## Screening point defects in crystals that contain sulfur for a target change in volume per atom

One candidate at a time, the change in volume per atom is calculated with vdW-DF3-opt1 in Quantum ESPRESSO until one of 12 point defects in crystals that contain sulfur gives -3.6 % within 0.1 %. Distance to the site's neighbours of each candidate, from earlier calculations:

```
candidate,crystal structure,defect,mean distance to neighbours (Å)
ZnCd6Se3S4,R3m,"As-doped, cell of 42 atoms",2.578
SnS2,I4_1/amd,"Ca-doped, cell of 24 atoms",2.793
MoS2,P6_3/mmc,"K-doped, cell of 24 atoms",2.729
Cu2ZnSnS4,I-4,"Ti-doped, cell of 40 atoms",2.303
TiS2,I4_1/amd,"Nb-doped, cell of 24 atoms",2.451
NbS3,P-1,12.5% Zr,2.617
Bi2S2O,P4/nmm,12.5% P,2.594
Zn2In2S5,R3m,"Cd-doped, cell of 36 atoms",2.503
HgS,zinc blende,"Cl-doped, cell of 32 atoms",2.872
WS2,P6_3/mmc,"Si-doped, cell of 24 atoms",2.352
CuInS2,P-4m2,25% Zn,2.345
HfS2,CdI2 type,"Sr-doped, cell of 27 atoms",2.818
```

For point defects in crystals that contain sulfur, distance to the site's neighbours and change in volume per atom have mostly risen together in earlier results: a larger distance to the site's neighbours, a larger change in volume per atom. Candidates are picked accordingly.

The first candidate, K-doped MoS2, gives 4.8 %.

Since the value is above the target, CuInS2 with 25% Zn follows, with its smaller distance to the site's neighbours of 2.345 Å. It gives -3.6 %.

This crystal is the one sought. Search complete.